The question: at which pressure does the lattice parameter a of GaAs (zinc blende) reach 5.6298 Å, within 0.0040 Å? We answer it with Tersoff calculations in LAMMPS. The available settings are 0, 1, 2 and 3 GPa. No other values can be run.

The first run is at 0 GPa. It gives 5.6528 Å. We try 1 GPa next, because the value is too high and pressure usually shortens the lattice parameters. The run gives 5.6279 Å. Close enough. The search stops after two runs.